# Picking out one of the crystals that contain molybdenum by its formation energy

Goal: find, among 11 crystals that contain molybdenum, a crystal with a formation energy of -0.41 eV/atom, within 0.06 eV/atom. We run PBEsol in VASP 6.6.1 on one candidate at a time. We start from the mean atomic mass of each candidate, which is already known:

| candidate | mean atomic mass (u) |
|---|---|
| NbW2MoSi6Ge2 (Pm) | 73 |
| W3Mo4 (C2/m) | 134 |
| MoSO6 (P2_1/m) | 28 |
| Ru2WMo (P4/mmm) | 120 |
| NbVMoO8 (Cm) | 33 |
| TaMo3N4 (P2/m) | 66 |
| NbWMo3 (Fmm2) | 113 |
| TiTa2Mo2C5 (I4/mmm) | 66 |
| Al2RuMo5 (P-4m2) | 79 |
| HfMoAs2O2 (C2/m) | 76 |
| Ni3Pt2MoSi6 (P4mm) | 69 |

Here's a helpful pattern: among crystals that contain molybdenum, the mean atomic mass and the formation energy tend to rise together. A higher mean atomic mass mostly means a higher formation energy.

Starting with NbVMoO8, the result is -2.34 eV/atom.

Since the result is below the target, we pick Ru2WMo with its higher mean atomic mass of 120 u. That gives 0.06 eV/atom.

A straight line through the last two results puts the target at a mean atomic mass of about 103 u. The closest remaining candidate is NbWMo3, at 113 u, and it gives -0.05 eV/atom.

A linear estimate from the last two runs points to a mean atomic mass of around 90 u. So next is Al2RuMo5, at 79 u, and the result is -0.22 eV/atom.

The value being too high, the search turns to NbW2MoSi6Ge2, which has a lower mean atomic mass (73 u). Its calculated value is -0.42 eV/atom.

That's within the tolerance of the target, so we have found our crystal.